The volume per atom of Co3NiSi8 (R-3m) is to be brought to 12.28 Å³, within 0.06 Å³, by adjusting the pressure. Each setting is calculated with PW91 using VASP. Calculations are available only at the following settings: 0, 5, 10 and 20 GPa.

The search begins at 0 GPa, which gives 12.96 Å³.
It is known that pressure lowers the volume per atom. With the current value too high, the next run therefore uses 5 GPa and returns 12.61 Å³.
A straight line through the last two runs reaches the target at about 9.7 GPa. The nearest available setting is 10 GPa, which gives 12.30 Å³.
This value is acceptable, being within the tolerance, and the search concludes with three runs in all.

For reference, the runs described above are tabulated here in the order in which they were performed.

| pressure (GPa) | volume per atom (Å³) |
|---|---|
| 0 | 12.96 |
| 5 | 12.61 |
| 10 | 12.30 |